## The mean nearest-neighbour distance of crystals of three elements: picking a crystal that meets a target

Here is a search problem. Which of these 12 crystals of three elements has a mean nearest-neighbour distance of 2.8174 Å to within 0.0300 Å? We answer it with SevenNet 0.13.0 at the SevenNet-l3i5 level, one candidate after another.

For every candidate the mean atomic mass is already known. Here it is:

| candidate | structure | mean atomic mass (u) |
|---|---|---|
| Ce2SO2 | P-3m1 | 68.86 |
| KNa2Se3 | Amm2 | 53.67 |
| Mg4AsCl5 | P-62m | 34.94 |
| ZrHfC2 | R-3m | 73.43 |
| Zr6NiTe2 | P-62m | 95.69 |
| HfV3O8 | Pmmm | 38.28 |
| FeCu3S4 | P-43m | 46.84 |
| Hf3NbO8 | Pmm2 | 63.03 |
| HfCo2Si2 | I4/mmm | 70.51 |
| LiInO2 | I4_1/amd | 38.44 |
| HfSiO4 | I4_1/amd | 45.10 |
| CoCu2Pt | R3m | 95.28 |

This trend holds for crystals of three elements in earlier results: a higher mean atomic mass mostly comes with a larger mean nearest-neighbour distance. It helps us decide which candidate to try.

Our first calculation is for CoCu2Pt, and it gives a mean nearest-neighbour distance of 2.5565 Å. This is too low, so a crystal with a higher mean atomic mass is chosen next: Zr6NiTe2, with a mean atomic mass of 95.69 u. It gives 2.8306 Å. This crystal meets the target, and we have found it after two runs.